Problem: which of the 11 crystals that contain yttrium has a Debye temperature of 164 K, to within 10 K? The Debye temperature is calculated with MACE-MPA-0 in MACE 0.3.16, one candidate at a time. For reference, earlier calculations provide the volume per atom of every candidate:

```
candidate          volume per atom (Å³)
YScN2 (P4/nmm)                    13.27
Y2ScAg3O6 (C2/m)                  16.16
YAlGaInO6 (R3)                    11.12
YZnNi4 (Cmmm)                     14.14
YSc2Al2P5 (R3m)                   18.41
LuYO3 (C2/m)                      13.30
Cs2YAuI6 (P4/mmm)                 47.45
YScTa2O8 (P2)                     12.60
YSc3N (Pm-3m)                     19.83
Y4BiSb3 (Pm-3m)                   30.54
YBiTeO2 (I4mm)                    20.22
```

Earlier results suggest that, for crystals that contain yttrium, a larger volume per atom usually comes with a lower Debye temperature, so we choose accordingly.

The calculation for YZnNi4, taken first, gives 393 K. Too high, so Y4BiSb3 is tried next, with its larger volume per atom of 30.54 Å³. Result: 246 K. Since the value exceeds the target, we choose a larger volume per atom: Cs2YAuI6 (47.45 Å³), which gives 111 K. After three runs, the search ends without a match. The results and the guiding rule place the wanted volume per atom between 30.54 Å³ and 47.45 Å³, but no remaining candidate lies within these bounds. Closest was Cs2YAuI6, with 111 K.